The question considered is which of 12 crystals that contain germanium reaches a volume per atom of 22.439 Å³, with a tolerance of 0.500 Å³. The volume per atom is computed candidate by candidate, with PET-MAD-S 1.6 in UPET 0.3.1.

The following table gives the known mean atomic mass for all candidates.

| candidate | mean atomic mass (u) |
|---|---|
| Ge5Sn (P2_1) | 80.31 |
| GeSn5N8 (R-3m) | 55.59 |
| Ca3GeO (Pm-3m) | 41.77 |
| BeGeAsP (I2_12_12_1) | 46.88 |
| Si3Ge2C (Imm2) | 40.25 |
| CdGePN (P3m1) | 57.51 |
| TiGeO4 (Pmmm) | 30.75 |
| GeSn (NiAs type) | 95.67 |
| GeSn2Te3 (P-3m1) | 115.47 |
| SrNi2Ge2 (I4/mmm) | 70.05 |
| Hf2Ti2Si3Ge (Pm) | 76.20 |
| RuSiGe (P4/nmm) | 67.26 |

Among crystals that contain germanium, a higher mean atomic mass has mostly gone with a larger volume per atom in earlier results, and the search uses this as a guide.

Calculated first, GeSn2Te3 has a volume per atom of 30.515 Å³. To bring the result down, a crystal with a lower mean atomic mass is chosen, namely Hf2Ti2Si3Ge at 76.20 u, and it yields 16.204 Å³. A linear estimate from the last two results places the target near a mean atomic mass of 93.31 u. The closest remaining candidate is GeSn, at 95.67 u, which yields 24.544 Å³. As the result exceeds the target, the next candidate should have a lower mean atomic mass. Ge5Sn, with 80.31 u, yields 22.524 Å³. This value lies within the tolerance, which identifies the crystal sought. The search stops after four runs.